## Search over strain along [001] under uniaxial stress for a chosen minimum direct gap of BaSnP2O8 (C2/m)

At which strain along [001] under uniaxial stress does the minimum direct gap of BaSnP2O8 (C2/m) come to 6.00 eV, within 0.01 eV? The search answers this with HSE06@PBE calculations in GPAW 26.7.0. The crystal structures had been relaxed with PBEsol before these calculations. Calculations are available only at 0, +0.8, +1.6 and +2.4 %.

At +0.8 %, the first run gives 5.96 eV. This is below the target. A second point is needed to see the trend. At +2.4 % the value is 5.90 eV. A straight line through the last two runs reaches the target at about -0.27 %. The nearest available setting is 0 %. It gives 6.00 eV. The tolerance is met. The search took three runs in total.

The table below lists all runs described above, in the order in which they were made.

```
strain (%)  minimum direct gap (eV)
0.8                            5.96
2.4                            5.90
0                              6.00
```